GaN (zinc blende): finding the share of Ga replaced by Al that gives the wanted volume per atom

This entry records a search over share of Ga replaced by Al for GaN (zinc blende). The target is a volume per atom of 10.97 Å³, within 0.04 Å³, and each run is a PBEsol calculation in ABINIT. The available runs cover 0, 25, 50, 75 and 100 % and nothing in between.

The first run, at 0 %, gives 11.42 Å³.

My first run used a setting at one end of the available range, and the value came out too high. That left only the settings on one side. I ran 25 % next, and it gave 11.19 Å³.

A straight line through the last two runs reaches the target at about 49 %. The nearest setting available is 50 %, which gives 10.97 Å³.

That is close enough, so no further runs were needed.